Which of 14 crystals of space group P4mm has a volume per atom of 13.752 Å³, within 0.600 Å³? The volume per atom is calculated for one candidate at a time with PET-OMAD-S+D3(BJ) in UPET.

The mean atomic mass is available for all candidates before the search. The list follows.

| candidate | mean atomic mass (u) |
|---|---|
| KNbO3 | 36 |
| ZrTiPb2O6 | 65 |
| Cs2Sn2Br3Cl3 | 85 |
| MgSnO3 | 38 |
| Sc2AlInN4 | 36 |
| SrHfS3 | 72 |
| Sc2GaInN4 | 41 |
| YSc2InN4 | 44 |
| CaTi2PbO6 | 44 |
| PbZrO3 | 69 |
| BaHfS3 | 82 |
| SrHfSb2Te2 | 127 |
| MgGeO3 | 29 |
| MgHfS3 | 60 |

Earlier data on crystals of space group P4mm link the mean atomic mass to the volume per atom. A higher mean atomic mass there mostly means a larger volume per atom. This directs the search.

First candidate: Sc2GaInN4, with a volume per atom of 10.901 Å³.

The value falls short. Moving to a higher mean atomic mass, the next candidate is YSc2InN4 (44 u). It gives 12.062 Å³.

This is too low. A crystal with a higher mean atomic mass is next: ZrTiPb2O6, with 65 u. It gives 13.053 Å³.

By a straight line through the last two results, the target lies at a mean atomic mass of about 80 u. Among those not yet calculated, BaHfS3 is closest, with 82 u. Its result is 23.511 Å³.

The last two points, joined by a straight line, reach the target near a mean atomic mass of 66 u. PbZrO3 is the nearest candidate left (69 u). It gives 14.079 Å³.

This crystal is the one sought. The search ends.